The question addressed here is which of 11 crystals of three elements reaches an effective electron mass of 0.51 mₑ, allowing a deviation of 0.02 mₑ. Candidates were calculated singly with revPBE+D3(BJ) in CP2K. All calculations start from structures relaxed with PBE.

Earlier calculations provide the band gap for every candidate, as given in the following table.

```
candidate  structure  band gap (eV)
SrSnO3          Pnma            1.7
Mg5ZnO6         C2/m            3.5
Al5As2P3         R3m            1.5
CaZn3O4           Pm            1.4
GeC2O6          C222            4.0
AlGa5N6           Cm            2.1
NaHO            Cmcm            3.0
Si4SnC5          R3m            1.1
AlAsO4        P3_121            4.0
Cu2PbO2         C2/c            0.6
ZnCdSe2         P3m1            0.7
```

For crystals of three elements, earlier results indicate that the effective electron mass is mostly larger where the band gap is larger. The choice of candidates follows this tendency.

1. Starting with Cu2PbO2, the result is 0.43 mₑ.
2. The value lies below the target. Si4SnC5, whose band gap is larger at 1.1 eV, is therefore calculated next and gives 0.38 mₑ.
3. With Si4SnC5, the result departed from the target despite the rule of thumb. Other factors besides the band gap evidently play a part, and the search goes on. To raise the result, a candidate with a larger band gap is needed. AlGa5N6, at 2.1 eV, gives 0.19 mₑ.
4. Contrary to the rule of thumb, the result for AlGa5N6 moved away from the target, so the band gap is evidently not the only factor. The search continues. The next candidate is GeC2O6, selected for its larger band gap of 4.0 eV, since the previous value was too low. Its result is 0.74 mₑ.
5. Linear estimate from the last two points: target at a band gap of about 3.2 eV. Closest remaining candidate: NaHO, at 3.0 eV. Result: 0.52 mₑ.

This is the crystal that was looked for, and the search concludes after five runs.